The task is to find which of 9 films with (10-10) faces has a maximum atomic spin moment of 2.519 μB, to within 0.100 μB. Calculations with PBEsol in VASP 6.6.1 give the maximum atomic spin moment of one candidate at a time. The following table reports the mean nearest-neighbour distance of each candidate as known from earlier calculations.

| candidate | crystal structure | film | mean nearest-neighbour distance (Å) |
|---|---|---|---|
| Ni(10-10) | hcp | 4.2 Å | 2.38 |
| MnCrTe2(10-10) | P-3m1 | 14.2 Å | 2.75 |
| MnCoS2(10-10) | P-3m1 | 11.3 Å | 2.24 |
| CoAg(10-10) | R-3m | 3.9 Å | 2.45 |
| MnPdGe(10-10) | P-62m | 16.3 Å | 2.53 |
| CoSn(10-10) | P6/mmm | 6.0 Å | 2.51 |
| NiPd(10-10) | P-3m1 | 6.9 Å | 2.45 |
| CrSb(10-10) | NiAs type | 13.7 Å | 2.68 |
| FeCo(10-10) | R-3m | 3.6 Å | 2.38 |

For films with (10-10) faces, earlier results link a larger mean nearest-neighbour distance to a larger maximum atomic spin moment in most cases, and the search relies on this link.

First in line is FeCo(10-10), with a calculated maximum atomic spin moment of 2.771 μB.

To bring the result down, the next candidate is MnCoS2(10-10), whose mean nearest-neighbour distance of 2.24 Å is smaller. It gives 2.510 μB.

With this result, the search has found the crystal it looks for.